# Targeting a given Debye temperature within crystals of four elements

The candidates are 11 crystals of four elements, and the target is a Debye temperature of 148.10 K, within 20.00 K. Calculations with PBEsol in VASP treat them one at a time. Earlier calculations give the mean nearest-neighbour distance of each candidate, listed in the table below.

```
candidate    structure  mean nearest-neighbour distance (Å)
TiNb2CN2          Amm2                                 2.19
Be2Cd3TeS4       I-4m2                                 2.34
Al2In2Sb3As       Cmm2                                 2.62
ZnBeTeS            R3m                                 2.33
Ti2GeSnO8         Immm                                 1.93
Ba2ZrTiO6         P4mm                                 2.14
Ba2AuClO2         R-3m                                 2.39
MgZn2CdSe4          Pm                                 2.48
ScAlIn2N4           Pm                                 2.00
InCdBiTe           R3m                                 2.86
In2Cu2SeS3          C2                                 2.35
```

Among crystals of four elements, a larger mean nearest-neighbour distance mostly goes with a lower Debye temperature, according to earlier results. The search uses this trend to pick the next candidate.

1. Calculation starts with In2Cu2SeS3, whose Debye temperature comes out at 267.18 K.
2. This is too high, so a crystal with a larger mean nearest-neighbour distance is next: MgZn2CdSe4, with 2.48 Å. It gives 233.02 K.
3. Following a straight line through the two latest results, the target lies at a mean nearest-neighbour distance near 2.80 Å, so InCdBiTe (2.86 Å), the nearest remaining candidate, is tried and gives 151.77 K.

This is the crystal that matches 148.10 K, found after three runs.